**Matching a target maximum zone-centre phonon frequency without LO shift within a set of crystals of the NiAs type**

Which of 13 crystals of the NiAs type has a maximum zone-centre phonon frequency without LO shift of 179.81 cm⁻¹ (tolerance 20.00 cm⁻¹)? Candidates are evaluated sequentially with PET-OMat-S in UPET 0.3.1. From earlier calculations, the candidates have the following bulk moduli:

| candidate | bulk modulus (GPa) |
|---|---|
| CoCu | 170.3 |
| CoPt | 200.7 |
| PtAs | 140.4 |
| ZnCo | 138.1 |
| HfN | 238.8 |
| NbCu | 145.9 |
| CoAg | 127.1 |
| MoN | 323.8 |
| PtBi | 107.1 |
| MoP | 195.6 |
| PtSn | 121.1 |
| ScTe | 64.6 |
| ZrSe | 122.3 |

For crystals of the NiAs type, a higher maximum zone-centre phonon frequency without LO shift is mostly found together with a higher bulk modulus, according to earlier results. Candidates are chosen accordingly. Starting with ZnCo, the maximum zone-centre phonon frequency without LO shift is 266.62 cm⁻¹. Since the result is too high, the next candidate has a lower bulk modulus. PtBi, with 107.1 GPa, gives 155.18 cm⁻¹. A linear estimate in bulk modulus gives about 114.0 GPa. The best match left is PtSn (121.1 GPa), with 179.86 cm⁻¹. With this result, the crystal matching the target of 179.81 cm⁻¹ is found.